Using PBEsol in GPAW, the density is calculated for candidates from a set of 12 crystals of space group P4/mmm, one after another, until one reaches 5.32 g/cm³ within 0.30 g/cm³. The mean atomic mass of each candidate is already known and is listed in the table below.

| candidate | mean atomic mass (u) |
|---|---|
| CuPbTe2 | 131.5 |
| MnAl | 41.0 |
| Ga2InCu | 79.5 |
| Co2NiRu | 69.4 |
| CuPbS2 | 83.7 |
| Mn2AlCo4Ge | 55.7 |
| Hg2Pd | 169.2 |
| Sc2BiClO4 | 49.8 |
| Pt8Bi2Te | 191.5 |
| HgPbTeS | 141.9 |
| Mg2TiSnO6 | 31.1 |
| NaTi2SbC | 50.5 |

In earlier results for crystals of space group P4/mmm, those with a higher mean atomic mass mostly had a higher density. The search relies on this trend when choosing candidates.

Starting with Mn2AlCo4Ge, the search obtains a density of 8.18 g/cm³.

The value exceeds the target. The next choice is Mg2TiSnO6, which has a lower mean atomic mass of 31.1 u, and the calculation gives 4.36 g/cm³.

A straight line through the last two results places the target at a mean atomic mass of about 37.3 u. Of the remaining candidates, MnAl comes nearest, with 41.0 u, and it gives 5.30 g/cm³.

This crystal meets the target of 5.32 g/cm³ within the tolerance, and the search ends after three runs.